A crystal with a target band gap from a set of crystals that contain germanium

We screen 16 crystals that contain germanium for a band gap of 0.904 eV, within 0.200 eV, calculating one candidate after another with HSE06@PBE in GPAW. The crystal structures were relaxed beforehand with PBEsol. The mean atomic mass of each candidate is already known:

| candidate | structure | mean atomic mass (u) |
|---|---|---|
| GeSnTe2 | Cm | 112 |
| SiGe2PbO8 | P3m1 | 42 |
| Hf2SiGeO8 | I-4 | 49 |
| Ba6SiGeO10 | I-42m | 60 |
| Si3Ge2PbC6 | P31m | 42 |
| CaMgGe | half-Heusler | 46 |
| LiGeBSe4 | I-4 | 58 |
| GeO2 | I-42d | 35 |
| Zr2GeSnO8 | I-42m | 42 |
| Si3GeO8 | Immm | 24 |
| CdGe2SnN4 | Cm | 54 |
| HfSiGeSnO8 | C2 | 44 |
| LaTaGe2O6 | C2/m | 56 |
| HfGeO4 | P-4m2 | 53 |
| Cs2Ge2I3Cl3 | P-4m2 | 90 |
| MgZnGeSnO6 | R3 | 38 |

For crystals that contain germanium, earlier results show that a higher mean atomic mass mostly goes with a smaller band gap, and the choice of candidates follows this. The band gap of LiGeBSe4, the first candidate, comes out as 2.570 eV. Since the value exceeds the target, Ba6SiGeO10 follows, with a higher mean atomic mass (60 u) and a result of 4.928 eV. Ba6SiGeO10 takes the result further from the target, contrary to expectation from its mean atomic mass. Other factors matter, and the search continues. To lower the result, GeSnTe2 is chosen for its higher mean atomic mass of 112 u. It gives 0.455 eV. The result is too low. Next is Cs2Ge2I3Cl3, whose mean atomic mass is lower (90 u), giving 0.808 eV. This crystal satisfies the target within tolerance and is the one sought.